Among 12 crystals of three elements, I search for a formation energy of -0.35 eV/atom within 0.08 eV/atom, using PBEsol in VASP 6.6.1 for one candidate after another.

From earlier calculations, I already have the mean nearest-neighbour distance for every candidate:

```
candidate         mean nearest-neighbour distance (Å)
NiRuGe2 (Pmc2_1)                                 2.38
AgPbB (P6_3/mmc)                                 2.56
YAl3N4 (Pm-3m)                                   2.18
TaW2Si3 (Cm)                                     2.53
Mg6SnSb (Amm2)                                   3.05
GaIn5N6 (P3m1)                                   2.10
Nb3IrSi4 (Pm)                                    2.49
Cu3BiTe4 (I-42m)                                 2.58
In2FeO4 (spinel)                                 2.06
Hf2SnO6 (P-3m1)                                  2.17
Fe3NiP (Pm-3m)                                   2.21
ScIn3N4 (P3m1)                                   2.13
```

For crystals of three elements, a larger mean nearest-neighbour distance has mostly gone with a higher formation energy in earlier results, and this guided my choice. Mg6SnSb comes first, and its formation energy is -0.11 eV/atom. To bring the value down, I pick Cu3BiTe4, with a smaller mean nearest-neighbour distance (2.58 Å), and get -0.02 eV/atom. Contrary to the rule of thumb, Cu3BiTe4 took the value further from the target. The mean nearest-neighbour distance clearly does not decide everything, and I go on. Since the value is above the target, I choose Nb3IrSi4, whose mean nearest-neighbour distance is smaller at 2.49 Å. Its result is -0.52 eV/atom. A straight line through the last two results puts the target at a mean nearest-neighbour distance of about 2.52 Å. Of the remaining candidates, TaW2Si3 comes nearest (2.53 Å), and it gives -0.32 eV/atom. With this result, the search is complete. This is the crystal I was after.